The aim was to find which of 11 crystals of space group Cmcm had a density of 7.5 g/cm³, within 0.6 g/cm³. The density was calculated for one candidate at a time with LDA in GPAW 26.7.0. The table below gives the known mean atomic mass of every candidate.

```
candidate	mean atomic mass (u)
CaSn	79.4
SrCaZnN2	44.2
Ag2Se	98.2
In	114.8
InI	120.9
VB	30.9
La3NbO7	56.5
Li4GeO4	18.3
GaRe3	157.1
Li4GeS2O2	21.8
Pt	195.1
```

The choice of candidates followed a trend seen in earlier results for crystals of space group Cmcm: where the mean atomic mass was higher, the density was mostly higher as well. The first candidate was SrCaZnN2, with a calculated density of 4.4 g/cm³. The result lay below the target. The next candidate, CaSn, had a higher mean atomic mass (79.4 u) and gave 4.7 g/cm³. Since the value fell short of the target, Ag2Se was chosen for its higher mean atomic mass of 98.2 u. Its result was 7.9 g/cm³. This crystal met the target, so the search stopped here.